The task is to find, among 13 crystals that contain platinum, one whose minimum direct gap is 3.99 eV, within 0.10 eV. Candidates are calculated one after another with HSE06@PBE in GPAW 26.7.0. These calculations start from structures that had already been relaxed with PBEsol.

For each candidate, the mean atomic mass is known in advance:

| candidate | structure | mean atomic mass (u) |
|---|---|---|
| Rb2PtCl4 | P4/mmm | 72.5 |
| Cs2PtF6 | P-3m1 | 63.9 |
| CdPtCl6 | R-3 | 65.0 |
| PtGeSe | Pca2_1 | 115.6 |
| RbNaPtI6 | F-43m | 118.3 |
| Rb2PtF6 | P-3m1 | 53.3 |
| Ba4PtO6 | R-3c | 76.4 |
| CsRbPt3S4 | Fmm2 | 103.5 |
| Rb2PtSe2 | Immm | 104.8 |
| Sr2PtSO6 | C2/m | 49.8 |
| CsRbPtI6 | F-43m | 130.5 |
| Cs2PtH6 | Fm-3m | 51.9 |
| La2Pt2O7 | Fd-3m | 70.9 |

For crystals that contain platinum, earlier results show that the minimum direct gap is mostly smaller where the mean atomic mass is higher. We let this guide the search.

First up is CsRbPtI6, which gives 1.09 eV. The result is below the target, which points to a crystal with a lower mean atomic mass. For La2Pt2O7, with a mean atomic mass of 70.9 u, the value obtained is 2.88 eV. That's too low, so next is a crystal with a lower mean atomic mass: Sr2PtSO6, at 49.8 u. It gives 4.05 eV. The result is close enough to 3.99 eV, so we have found the crystal we were after.